Among 10 crystals of space group P-3m1 that contain titanium, one with a density of states near the Fermi level of 1.063 states/eV per atom is sought. The tolerance is 0.030 states/eV per atom. Candidates are calculated one after the other with PBE in CP2K.

The mean nearest-neighbour distance of every candidate is known from earlier calculations. It is listed below.

| candidate | mean nearest-neighbour distance (Å) |
|---|---|
| TiTaCrC | 2.29 |
| TiAl2Pd3 | 2.69 |
| TiNbAlC | 2.33 |
| TiWN2 | 2.16 |
| HfTiN2 | 2.22 |
| ZrTi | 2.95 |
| Ti2Ni | 2.60 |
| ZrTi2N3 | 2.17 |
| TiAl2Pt3 | 2.61 |
| Cs2TiWI6 | 3.08 |

Among crystals of space group P-3m1 that contain titanium, a larger mean nearest-neighbour distance mostly goes with a higher density of states near the Fermi level. Earlier results show this. The choice of candidate follows from it.

A first calculation for TiWN2 gives 0.224 states/eV per atom. The result is below the target. So a crystal with a larger mean nearest-neighbour distance comes next: ZrTi, at 2.95 Å. It yields 1.072 states/eV per atom. The match is found. The search ends here, after two runs.